The task was to find a crystal with a density of states near the Fermi level of 0.196 states/eV per atom, within 0.020 states/eV per atom, among 12 crystals that contain oxygen. Calculations used r2SCAN+rVV10 in VASP, one crystal after another.

Earlier work had computed the volume per atom for all candidates. The values follow.

```
candidate                  volume per atom (Å³)
CaLa2BiO6 (R-3)                            15.9
Cd3GeO4 (Cm)                               13.6
CoH2O2 (P-3m1)                              7.6
LaAgO3 (cubic perovskite)                  13.3
Ba2HfTaO6 (Fm-3m)                          14.0
GeSnBr2O2 (P4mm)                           18.1
HfTeO (P3m1)                               19.8
NaTiO3 (P4mm)                              12.8
LaTiO3 (cubic perovskite)                  12.1
NaInO (P4/mmm)                             16.1
RuBiO3 (cubic perovskite)                  12.3
CuO (Cmce)                                  9.9
```

Among crystals that contain oxygen, a larger volume per atom had mostly gone with a lower density of states near the Fermi level in earlier results. We used this to choose.

We started with LaTiO3. It gave 0.401 states/eV per atom. Above the target. A crystal with a larger volume per atom was needed. We took Ba2HfTaO6 (14.0 Å³), which gave 0.201 states/eV per atom. That was within the tolerance, so this crystal was the one sought. No more crystals were tried.